For SnS2 (CdI2 type), the aim is to find the number of layers at which the band gap becomes 1.828 eV, within 0.006 eV. This was done with r2SCAN+rVV10, using VASP 6.6.1. Keep in mind that we can run it at 1, 2, 3 and 5 layers, and at no other setting.

Starting at 2 layers, the result was 1.897 eV.

That is too high, and from one run alone it isn't clear which way to go, so the second run was at 5 layers. It gave 1.826 eV. This result is close enough to 1.828 eV, so no further runs are needed. The search took two runs in total.